## Ta3NbO10 (Cm): choice of biaxial strain in the (001) plane for a target minimum direct gap

At what biaxial strain in the (001) plane does the minimum direct gap of Ta3NbO10 (Cm) reach 1.78 eV, within 0.01 eV? Calculations with vdW-DF-cx in SIESTA answer this. Before these calculations, each structure had been relaxed with HSE06. The choice of setting is limited to -1.6, -0.8, 0, +0.8 and +1.6 %.

The search starts at 0 %. The result there is 1.86 eV. This is too high. One run does not show which way to go, so a second run is made at −0.8 %. It gives 2.04 eV. The last step went the wrong way. The next run is at +0.8 %, on the other side. It gives 1.80 eV. Still short of the target, though the last step helped. The search goes on to +1.6 %. There the value is 1.74 eV. Between +0.8 % and +1.6 % there is no further setting. The target of 1.78 eV lies between their two results. Each misses it by more than the tolerance. The closer is +0.8 %, giving 1.80 eV. A linear estimate places the target near +1.07 %.